**Picking a crystal from crystals of four elements by its maximum zone-centre phonon frequency without LO shift**

Using SevenNet-l3i5 in SevenNet, we calculate the maximum zone-centre phonon frequency without LO shift of 10 crystals of four elements one by one until a value of 183 cm⁻¹, within 20 cm⁻¹, turns up. From earlier calculations, the volume per atom of each candidate is already known:

```
candidate	volume per atom (Å³)
Al2Ga3AsP4 (Imm2)	21.3
LiZr2BiO6 (P4/mmm)	14.2
NiCuAg2Sn4 (C2/m)	21.3
TiRuCN (P4/mmm)	10.1
BaZrPb2Se7 (Imma)	32.0
Zr2HfSiO8 (Pmmm)	11.9
CsInSn2O6 (P4/mmm)	14.1
BaCd2BiSb (P3m1)	34.9
Sr2ZrHfO6 (Pmm2)	14.6
Ti2Al5Cu2Rh5 (P4mm)	13.9
```

Earlier results for crystals of four elements point to a trend. A larger volume per atom mostly comes with a lower maximum zone-centre phonon frequency without LO shift, so we pick candidates accordingly.

We start with Zr2HfSiO8. Its maximum zone-centre phonon frequency without LO shift comes out as 860 cm⁻¹.

That result is too high, so a crystal with a larger volume per atom comes next: BaZrPb2Se7, whose volume per atom is 32.0 Å³. It gives 187 cm⁻¹.

The result is close enough to 183 cm⁻¹, so we have found the crystal we were after.